Goal: a surface energy of 1.01 J/m², within 0.10 J/m². Candidates: 12 films with (10-10) faces. Method: PET-OMAD-S in UPET 0.3.1, one candidate per run. The mean nearest-neighbour distance of every candidate is known from earlier calculations. Here they are.

```
candidate	crystal structure	film	mean nearest-neighbour distance (Å)
LiAuSn(10-10)	P6_3/mmc	16.4 Å	2.774
AlN(10-10)	wurtzite	10.8 Å	1.842
Sn3Te2Se(10-10)	P-3m1	7.6 Å	2.879
HfTaC2(10-10)	R-3m	4.6 Å	2.086
Na3Bi(10-10)	P6_3/mmc	14.0 Å	3.051
Ta2NbC3(10-10)	P-3m1	8.1 Å	2.085
TaNb3V2N6(10-10)	P-62m	13.0 Å	2.079
IrRu(10-10)	P-3m1	7.0 Å	2.596
MgCdSe2(10-10)	P6_3mc	7.5 Å	2.517
Hf2S(10-10)	P6_3/mmc	5.9 Å	2.516
Ru(10-10)	hcp	7.0 Å	2.596
AuSn(10-10)	NiAs type	11.5 Å	2.795
```

Earlier results for films with (10-10) faces help here. In these, the surface energy is mostly lower when the mean nearest-neighbour distance is larger.

1. Start with Na3Bi(10-10). The result is 0.60 J/m².
2. This is too low, so we need a smaller mean nearest-neighbour distance. Sn3Te2Se(10-10) has 2.879 Å. Its result is 0.39 J/m².
3. The result for Sn3Te2Se(10-10) moved away from the target. This goes against the rule of thumb. So the mean nearest-neighbour distance is not all that counts. The search goes on. A smaller mean nearest-neighbour distance is needed after this low result, and LiAuSn(10-10), at 2.774 Å, is calculated next, giving 1.06 J/m².

This crystal fits. The search stops here.